We seek, among 11 crystals that contain iron, one with a volume per atom of 13.29 Å³ (tolerance 0.20 Å³). Candidates are calculated one by one with PBEsol in VASP.

The table gives the known mean atomic mass of each candidate.

| candidate | mean atomic mass (u) |
|---|---|
| Fe3NiPt3Ir (P2/m) | 125 |
| Fe5Co4Pd (P4/mmm) | 62 |
| SrFePt (Imma) | 113 |
| Be2Fe2CoNiSi2 (P-4m2) | 38 |
| Ti2FeMo (P2/m) | 62 |
| Fe2SO (C2/m) | 40 |
| MnCr4FeB4 (P4/m) | 36 |
| Fe2Ni3Pd3 (Pm) | 76 |
| FeRuSi4 (P4/mmm) | 45 |
| Fe2CoRu (P4/mmm) | 68 |
| FeCo3Pd2 (P3m1) | 74 |

For crystals that contain iron, earlier results show the volume per atom is mostly larger where the mean atomic mass is higher. That points the way.

1. The calculation for Ti2FeMo, taken first, gives 13.93 Å³.
2. Above target, so the next candidate has a lower mean atomic mass. This is FeRuSi4, at 45 u, giving 13.25 Å³.

That is close enough to the target, so this crystal is the answer.